Which of 12 crystals that contain magnesium has a formation energy of -0.913 eV/atom, within 0.080 eV/atom? I worked through them one at a time with PBEsol calculations in SIESTA. The table below lists the volume per atom of every candidate, as known from earlier calculations.

```
candidate            structure  volume per atom (Å³)
MgZnO2                    Pmmn                   9.6
MgZnSn2O6                   Cm                  12.1
Lu2MgIn                Heusler                  23.9
MgZnO2                    Cmmm                  12.4
Mg3Ag5                    C222                  17.4
MgZnSe2                   R-3m                  19.7
MgNbO3        cubic perovskite                  12.5
NaMgP                   P4/nmm                  21.3
MgZn2HgSe2S2              Ima2                  23.6
MgSn3O4                    P-1                  17.5
Mg2MoN2F                 P-6m2                  11.5
MgIn2S4                 spinel                  22.7
```

I chose the next candidate using a trend from earlier results: for crystals that contain magnesium, a larger volume per atom mostly means a higher formation energy. I began with NaMgP. Its formation energy comes out at -0.623 eV/atom. Since the value is too high, the next choice is MgSn3O4, whose volume per atom is smaller at 17.5 Å³. The result is -1.551 eV/atom. Fitting a straight line to the last two results, the target should be at a volume per atom of roughly 20.1 Å³. The closest remaining candidate is MgZnSe2 (19.7 Å³), which gives -0.850 eV/atom. This crystal is the one I was searching for.